The goal is a mean nearest-neighbour distance of 2.4624 Å for TaMoSeS3 (P3m1), give or take 0.0010 Å. The question is what biaxial strain in the (0001) plane gets there. We use PBE+D3(BJ) calculations in VASP to find out. Runs were possible at a fixed set of settings only. These were -2, -1, 0, +1 and +2 %.

The search begins at 0 %, with a result of 2.4553 Å. The search tries +1 % next and gets 2.4627 Å. The reason for this choice is simple. The value was too low, and stretching a crystal usually moves its atoms apart. That meets the target of 2.4624 Å, so the search is over. The runs suggest, by interpolation, that 2.4624 Å itself is reached at about +0.96 %.